Which biaxial strain in the (100) plane gives Bi3SbTe6 (Cm) a volume per atom of 32.768 Å³? The tolerance is 0.060 Å³. Runs with PBE+D3(BJ) in VASP settle this. Only the settings -2, -1, 0, +1 and +2 % are available for runs.

At 0 % the result is 33.105 Å³. The value so far is too high. It is known that stretching a crystal usually gives it more volume. The next setting is chosen on the side this points to. That setting is -2 %. It gives 32.500 Å³. A linear estimate from the last two runs puts the target near -1.1 %. The run is made at -1 %, the closest setting. The result is 32.799 Å³. The result matches the target of 32.768 Å³ within the tolerance. The search stops after three runs.

The following table records each run described above, from first to last.

\begin{tabular}{lr}
\hline
strain (\%) & volume per atom (Å³) \\
\hline
0 & 33.105 \\
-2 & 32.500 \\
-1 & 32.799 \\
\hline
\end{tabular}